Finding the strain along [100] under uniaxial stress that gives Ba2Sn3PbO9 (P4/mmm) a chosen minimum direct gap

This example asks at which strain along [100] under uniaxial stress the minimum direct gap of Ba2Sn3PbO9 (P4/mmm) equals 2.219 eV, to within 0.009 eV. We answer it by calculations in GPAW 26.7.0 with r2SCAN. Calculations are available only at the following settings: 0, +1, +2 and +3 %.

At 0 %, the first calculation gives 2.405 eV. Since the first run already sat at one end of the range of settings and its value was too high, the remaining candidates all lie on one side of it. Of these, +2 % comes next, and it gives 2.283 eV.

From a straight line through the two most recent results, the target lies at about +3.0 %. So the next run is at +3 %, the nearest available setting. It gives 2.222 eV. This is within the tolerance of the target, so the search ends here.